**A magnetocrystalline anisotropy energy to order: picking from crystals of four elements**

The search covers 12 crystals of four elements, looking for one with a magnetocrystalline anisotropy energy of -0.0760 meV/atom, within 0.0050 meV/atom. Each candidate is calculated separately with LDA in the unnamed code. Each candidate's orbital moment of the most magnetic element has been calculated before. The values are as follows.

```
candidate   structure  orbital moment of the most magnetic element (μB)
CaCoNiSn2       I-4m2                                              0.06
FeCu3Se2S2      P-42m                                              0.03
MnGaNiRh         Pmmm                                              0.02
MnAlNiAu         Pmmm                                              0.02
MnInNiRh         Pmmm                                              0.02
MnCoRhGe        F-43m                                              0.02
MnZnNiRh         Pmmm                                              0.02
ZnFe2Co4Si     P4/nmm                                              0.05
ZnFe2Co4Si     P4/mmm                                              0.05
MnAlNiRh         Pmmm                                              0.02
MnAlNiIr         Pmmm                                              0.03
FeCu3Se2S2       Cmm2                                              0.06
```

The search is guided by earlier results for crystals of four elements, in which a higher orbital moment of the most magnetic element usually came with a higher magnetocrystalline anisotropy energy.

The first candidate is FeCu3Se2S2 (Cmm2), with a magnetocrystalline anisotropy energy of 0.1032 meV/atom. Since the result is too high, the search turns to ZnFe2Co4Si (P4/nmm), whose orbital moment of the most magnetic element is lower at 0.05 μB. Its result is 0.0051 meV/atom. The result is too high. Aiming lower, we pick a candidate with a lower orbital moment of the most magnetic element, namely FeCu3Se2S2 (P-42m) with 0.03 μB, and obtain -0.0144 meV/atom. That is too high, so the next candidate should have a lower orbital moment of the most magnetic element: MnAlNiAu, at 0.02 μB. It gives -0.0770 meV/atom. The value lies within the tolerance, which makes this crystal the answer to the search.